Using SevenNet with SevenNet-l3i5, we calculate the longitudinal speed of sound of 15 crystals that contain nitrogen, one at a time, until one reaches 14.8 km/s within 0.2 km/s. For all candidates, the mean atomic mass is known in advance:

| candidate | mean atomic mass (u) |
|---|---|
| Ti2VCN2 (I4mm) | 31.12 |
| HfTiCN (P3m1) | 63.09 |
| Ta3Al3N8 (P-6) | 52.56 |
| GaIn3As2N2 (R3m) | 74.01 |
| Ga4P3N (P-43m) | 48.23 |
| MoN (WC type) | 54.98 |
| Hf2Ta3NbN6 (P-6m2) | 89.73 |
| Ta4CN3 (Pm-3m) | 97.23 |
| SiGeSnN4 (P2_1/m) | 39.35 |
| TaW2N3 (P-3m1) | 98.44 |
| HfSi5N8 (Pm) | 30.78 |
| BN (wurtzite) | 12.41 |
| YSc2In2N5 (Cmmm) | 47.85 |
| Mn2CrGaN (P4/mmm) | 49.12 |
| Y6Al2N (Fm-3m) | 66.82 |

Since earlier results for crystals that contain nitrogen mostly pair a higher mean atomic mass with a lower longitudinal speed of sound, we choose candidates accordingly. Ga4P3N comes first, and its longitudinal speed of sound is 5.4 km/s. The value is too low, and HfSi5N8, having a lower mean atomic mass of 30.78 u, is therefore examined. It gives 8.0 km/s. Since the value falls short, we try BN, whose mean atomic mass is lower at 12.41 u. It gives 14.7 km/s. With this result the crystal meets the target of 14.8 km/s, and we stop after three runs.